For Ta2NbTe6 (Cm), we look for the biaxial strain in the (100) plane giving a density of 8.934 g/cm³, accepting results within 0.010 g/cm³. The calculations use PBE+D3(BJ) in VASP. No intermediate settings are available, as runs are limited to -0.75, 0, +0.75 and +1.5 %.

We start at +1.5 %, which gives 8.841 g/cm³. Because stretching a crystal usually lowers its density and the current value is too low, the workflow selects 0 % as the next setting. It returns 8.972 g/cm³. Drawing a straight line through the two most recent points suggests about +0.44 %. The closest setting that can be used is +0.75 %, yielding 8.907 g/cm³. Neither 0 % nor +0.75 % gives a result within the tolerance, although the target of 8.934 g/cm³ lies between their values and no setting exists between them. The best available is +0.75 % with 8.907 g/cm³. By straight-line interpolation, the target would be reached at about +0.44 %.